At which biaxial strain in the plane normal to [001] does the shortest interatomic distance of P (R-3m) come to 2.312 Å, within 0.002 Å? Calculations with PBEsol in the unnamed plane-wave code are used to answer this. The available settings were limited to -1.1, 0, +0.91 and +2.01 %.

The search begins at +2.01 %, with a result of 2.332 Å.

So far the result is too high, and because stretching a crystal usually moves its atoms apart, the search moves to +0.91 %. There the calculation gives 2.320 Å.

A straight line through the last two runs reaches the target at about +0.18 %. The nearest available setting is 0 %, which gives 2.311 Å.

That result lies close enough to 2.312 Å, so no further run is needed.